Which biaxial strain in the (0001) plane gives SiS2 (CdI2 type) a volume per atom of 18.13 Å³, within 0.06 Å³? Runs with MACE-MPA-0+D3(BJ) in MACE 0.3.16 settle the question. Calculations are available only at the following settings: -1.5, 0, +1.5 and +3 %.

The run at +3 % comes first and gives 18.96 Å³.

It is known that stretching a crystal usually gives it more volume. As the value is too high, the search moves to 0 % and obtains 18.14 Å³.

This is within the tolerance, which ends the search after two runs.